The target is a band gap of 1.976 eV, within 0.060 eV, and the candidates are 9 crystals that contain bismuth. Calculations with HSE06@PBE in GPAW 26.7.0 are run for one of them at a time. For the structures themselves we relied on a previous relaxation with LDA. We already know the mean atomic mass of all candidates, as follows.

| candidate | structure | mean atomic mass (u) |
|---|---|---|
| BaCa2Bi2 | P-3m1 | 127.1 |
| BiSeI | Pnma | 138.3 |
| Ca2TaBiO6 | I4/m | 56.6 |
| Li2BiCl5 | I4/m | 50.0 |
| K2SnBi2S6 | P-31m | 73.4 |
| Cs2LiBiCl6 | P4/mmm | 69.4 |
| TaPb2BiO6 | I4/m | 90.0 |
| Bi5SbTe5Se4 | Cm | 141.4 |
| TaSn2BiO6 | I4/m | 72.3 |

We are guided by earlier results for crystals that contain bismuth, in which those with a higher mean atomic mass mostly show a smaller band gap.

We start with Bi5SbTe5Se4, which gives 0.275 eV.

Since the value is too low, we pick a candidate with a lower mean atomic mass. That is TaSn2BiO6, at 72.3 u, which yields 2.018 eV.

So this is the crystal in question, and no further candidates need to be checked.